Using PBEsol in VASP 6.6.1, I searched for the biaxial strain in the (0001) plane that gives Cd2TeSe (R3m) a density of 5.66 g/cm³, within 0.01 g/cm³. My calculations cover 0, +1, +2 and +3 % and nothing else.

At +2 %, the first result is 5.62 g/cm³. The last result was too low. Since stretching a crystal usually lowers its density, the target lies toward +1 %, and that run gave 5.68 g/cm³. I could not find a setting within the tolerance. +1 % and +2 % are adjacent settings whose results bracket 5.66 g/cm³, yet both miss it. +1 % comes closest, at 5.68 g/cm³. Interpolating linearly between them puts the target at about +1.3 %.